## Finding the biaxial strain in the (0001) plane at which Zr3Ge3N8 (R3) reaches a set minimum direct gap

I want the biaxial strain in the (0001) plane at which Zr3Ge3N8 (R3) has a minimum direct gap of 1.137 eV, to within 0.006 eV. The runs are WC calculations in SIESTA. I did not relax the structures with the method used for these numbers. They were relaxed with PBE first. The settings available to me are 0, +0.8, +1.6 and +2.4 %, and no others.

Run 1, at 0 %, gives 1.168 eV.

My first run was at one end of the range of settings, and its value came out too high. That leaves only settings on one side, so I ran +0.8 % next. It gives 1.141 eV. That is within the tolerance, so I stop here after two runs.